The aim of this part of the work was to locate the pressure for which the band gap of ZrHfPb2O6 (P4/mmm) equals 2.385 eV within a tolerance of 0.002 eV. The calculations were carried out with PBEsol in Quantum ESPRESSO 7.5. The crystal structures used in these calculations had been relaxed beforehand with PBE. Since runs are possible only at 0, 4, 8 and 16 GPa, the answer is restricted to these values.

The search started from 0 GPa, which gives a value of 2.273 eV.

With the first run at the edge of the range giving too low a value, the search could continue in one direction only, and the run at 8 GPa then gave 2.379 eV.

Because the value moved towards the target but fell short, we went on to 16 GPa, where the calculation yields 2.385 eV.

This is close enough to the target of 2.385 eV to fall within the tolerance, which ended the search.